**Search over biaxial strain in the (0001) plane for a target mean nearest-neighbour distance in IrTe2 (CdI2 type)**

This record follows a search for the biaxial strain in the (0001) plane that brings the mean nearest-neighbour distance of IrTe2 (CdI2 type) to 2.6724 Å, within 0.0010 Å. All runs used PBE+D3(BJ) in VASP 6.6.1. Calculations are available only at the following settings: 0, +1, +2 and +3 %.

The search begins with a run at +1 %. The result is 2.6646 Å.

At this point the result is too low. It is known that stretching a crystal usually moves its atoms apart. The search therefore continues with +2 %, and the value becomes 2.6722 Å. The result lies within the tolerance, and no further runs are needed.